## Tuning the mean nearest-neighbour distance of ScCuTe2 (P3m1) by strain along [11-20] under uniaxial stress

At which strain along [11-20] under uniaxial stress does the mean nearest-neighbour distance of ScCuTe2 (P3m1) equal 2.6617 Å, within 0.0006 Å? PBE calculations in GPAW are used to answer this. Runs are available at -2, -1, 0, +1 and +2 % and at no intermediate or further settings.

At 0 %, the first calculation gives 2.6667 Å.

Because stretching a crystal usually moves its atoms apart, a value that is too high indicates which side to search. The next setting was -1 %, and the result was 2.6621 Å.

The result is within the tolerance, which ends the search. In total, two runs were needed.